This memo sets out a search for the biaxial strain in the (001) plane giving MgZnF4 (Cmmm) a volume per atom of 11.492 Å³ within 0.030 Å³, using PBE calculations in GPAW. For this study, calculations are possible at -2, -1, 0, +1 and +2 % and at no other setting.

A first calculation at 0 % yields 11.780 Å³. Because stretching a crystal usually gives it more volume, a value that is too high points towards −2 %. That setting is run next and yields 11.502 Å³. That lies within tolerance, and no further runs are needed.